In this exercise we ask at which pressure the minimum direct gap of ZnO (rock salt) reaches 2.51 eV, within 0.03 eV. We answer it with WC calculations in Elk 10.4.9. The atomic positions and cell shapes were taken from a relaxation with PBEsol. For this exercise, a calculation can be done at 0, 3, 6 and 12 GPa, but not in between or beyond these values.

At 0 GPa, the first calculation gives 2.24 eV. We began at one end of the range and got a value below the target. The search can only continue in one direction now. Trying 3 GPa gives 2.38 eV. Drawing a straight line through the last two points, we expect the target near 5.8 GPa. We run the closest setting, 6 GPa, and get 2.50 eV. We are within the tolerance now, and the search stops.